**Tuning the band gap of HgS (wurtzite) by thickness of a film with (10-10) faces**

Using r2SCAN+D4 in VASP, we search for the thickness of a film with (10-10) faces at which HgS (wurtzite) has a band gap of 0.54 eV, to within 0.03 eV. Structural relaxation had been carried out with r2SCAN before the present calculations. Calculations are available only at 3.6, 7.2, 10.8 and 14.4 Å.

We begin at 10.8 Å, which gives 0.71 eV.

Since the result exceeds the target and the direction of change is not yet known, a second run follows at 14.4 Å, yielding 0.54 eV. This result lies within the tolerance, which ends the search after two runs.